## Finding the strain along [010] under uniaxial stress that gives Si4Ge4Sn3Pb (Cm) the uniaxial stress we want

Our task is to find the strain along [010] under uniaxial stress at which Si4Ge4Sn3Pb (Cm) has a uniaxial stress of 0.803 GPa, within 0.080 GPa. We shall do this by running PET-OMat-S calculations in UPET. Only the following settings are available for the runs: -1, -0.5, +0.5 and +1 %.

The first run, at +0.5 %, gives 0.390 GPa. At the moment the value is too low. It helps to recall that more stretching needs more tensile stress. Following this, we choose +1 %, and the result is 0.804 GPa. The result is close enough to the target value of 0.803 GPa, so no further runs are needed.